The task is to find, among 8 crystals of space group C2/m that contain nitrogen, one with a density of 4.983 g/cm³, give or take 0.100 g/cm³. Candidates are calculated one by one with MACE-MPA-0 in MACE. The candidates and their known values of mean atomic mass are these:

```
candidate,mean atomic mass (u)
Sc4AlInN6,33.81
Zr2HfN3,67.16
Zr7C3N4,52.19
ZrV2N3,39.19
Sc5Al2N7,26.91
Nb3Cr2N5,45.27
YSc2AlN4,32.73
Sc2AlN3,26.49
```

Among crystals of space group C2/m that contain nitrogen, a higher mean atomic mass has usually gone hand in hand with a higher density. That pattern steers the search.

Beginning with Sc2AlN3, we obtain a density of 4.165 g/cm³. The last result is too low. Going to a higher mean atomic mass means YSc2AlN4, with 32.73 u, and its result is 4.666 g/cm³. Joining the last two results with a straight line gives a mean atomic mass of about 36.68 u for the target, and among the remaining crystals ZrV2N3 (39.19 u) lies nearest. Its result is 6.429 g/cm³. A linear estimate from the two latest results places the target at about 33.89 u in mean atomic mass. Sc4AlInN6, at 33.81 u, is the closest remaining candidate, giving 5.032 g/cm³. With that result, the search has found its crystal, after four runs.